Among 12 crystals that contain niobium, we look for one with a Debye temperature of 694.3 K within 10.0 K. MACE-MPA-0 calculations in MACE handle one candidate after the other.

The table below shows the volume per atom of each candidate, as found in earlier calculations.

```
candidate                  volume per atom (Å³)
CsNbO3 (cubic perovskite)                 14.60
Ta3Nb3Co4Cu2 (I4/mmm)                     14.48
HfNb5N6 (P-6m2)                           10.96
HfNbO4 (Cmmm)                             12.57
TaNbC2 (Pm)                               12.28
Zr2HfNbO8 (P2/m)                          11.06
ZrNbGe2O8 (I-4m2)                         11.86
Rb2TaNbO6 (Fm-3m)                         13.65
ZrTi2NbN4 (P4mm)                          10.73
NbN (WC type)                             10.91
TiTa2NbO8 (Cmmm)                          11.77
Nb5Co11 (P4mm)                            12.81
```

The search draws on a trend from earlier results: crystals that contain niobium with a larger volume per atom mostly have a lower Debye temperature.

First, we calculate HfNbO4 and obtain 455.7 K.

Since the value is too low, we move to a smaller volume per atom and calculate NbN (10.91 Å³), which yields 701.2 K.

This crystal reaches the target of 694.3 K within the tolerance, and the search stops.